**Identifying a crystal with a target band gap among crystals that contain oxygen**

We sought, among 11 crystals that contain oxygen, a crystal with a band gap of 1.7 eV to within 0.2 eV. Candidates were calculated one after another with MS0 using VASP. All structures used here were relaxed beforehand with r2SCAN. The following table gives the known mean atomic mass of each candidate.

```
candidate    structure  mean atomic mass (u)
Sr2AlO4         I4/mmm                  38.0
BaSrCa2Sb2O       I4mm                  80.7
CrIn2TeO8         Cmmm                  44.8
CaPd4O8           R-3m                  45.7
MgZnO2          Pmc2_1                  30.4
LiAlO2        P4_12_12                  16.5
CaO          rock salt                  28.0
La2CuO4         I4/mmm                  57.9
CaPt4O8           R-3m                  73.0
NiWO4             P2/c                  51.1
CaNi4O8           R-3m                  31.0
```

For crystals that contain oxygen, earlier results indicate that the band gap is mostly smaller where the mean atomic mass is higher. The search made use of this relation.

We began with BaSrCa2Sb2O, for which the band gap is 1.0 eV. To raise the result, we selected a crystal with a lower mean atomic mass: CaPt4O8, at 73.0 u. Its calculation yields 0.0 eV. The result for CaPt4O8 runs counter to the rule of thumb, and the mean atomic mass therefore cannot be the only consideration. Since the result is too low, NiWO4, whose mean atomic mass is lower at 51.1 u, was calculated next, giving 1.7 eV. This crystal thus satisfies the target of 1.7 eV within the tolerance and is the one sought.